We look for the biaxial strain in the (0001) plane that brings the in-plane stress of LiLa2FeO6 (R-3) to -4.2 GPa (tolerance 0.6 GPa), calculating with PBEsol in VASP. The available settings are -2.4, -1.2, +1.2 and +2.4 %, and no others.

At -2.4 %, the result is -5.9 GPa. So far the result is too low. We know that more stretching needs more tensile stress. That points to +1.2 %, which gives 2.6 GPa.

Going by a straight line through the last two results, the target should be near -1.7 %. At -1.2 %, the nearest setting, we get -2.8 GPa. This search comes up empty. The results for -2.4 % and -1.2 %, which are next to each other, bracket -4.2 GPa, but neither is within the tolerance. -1.2 % gets closest, at -2.8 GPa. A straight line between them crosses the target at roughly -1.7 %.